I looked for the number of layers that gives PbO (Pbcm) a mean nearest-neighbour distance of 2.2228 Å, allowing 0.0004 Å either way. The calculations use r2SCAN+rVV10 in the unnamed code. The available runs cover 1, 2, 3 and 4 layers and nothing in between.

My first calculation is at 3 layers. It gives 2.2218 Å. Since the result is too low and one point gives no direction, I add a run at 2 layers. It gives 2.2197 Å. The last step went the wrong way, so I try 4 layers, on the other side. It gives 2.2228 Å. This lies close enough to the target of 2.2228 Å, and I stopped after three runs.